## Search over pressure for a target minimum direct gap of KF (rock salt)

Using FLEUR MaX-R8.1 with LDA (VWN), we change the pressure for KF (rock salt) until its minimum direct gap lies within 0.1 eV of 7.0 eV. The calculations use structures relaxed previously with PBEsol. The available settings are 0, 5, 10 and 15 GPa, and no others.

Starting point: 5 GPa, giving 6.6 eV. Since one run cannot tell which way raises the value, the next run is at 15 GPa, giving 7.4 eV.

A straight line through the last two runs reaches the target near 10.0 GPa. The nearest available setting is 10 GPa, which gives 7.0 eV. The result is close enough to 7.0 eV, and the search ends here.